At what pressure does the Drude plasma energy of Ca (fcc) equal 4.484 eV to within 0.020 eV? This is determined by PBE calculations in SIESTA 5.4.2. Calculations are available only at the following settings: 0, 0.5, 1 and 2 GPa.

At 0 GPa the calculation yields 4.534 eV.

With 0.5 GPa, the next run gives 4.419 eV. This setting was chosen because the first run, made at the outermost available setting, gave a value above the target, which leaves settings on one side only. Settings 0 GPa and 0.5 GPa are adjacent, and the target 4.484 eV falls between their results. Neither lies within the tolerance. Closest setting: 0 GPa, with 4.534 eV. Estimated setting for the target, by linear interpolation: about 0.22 GPa.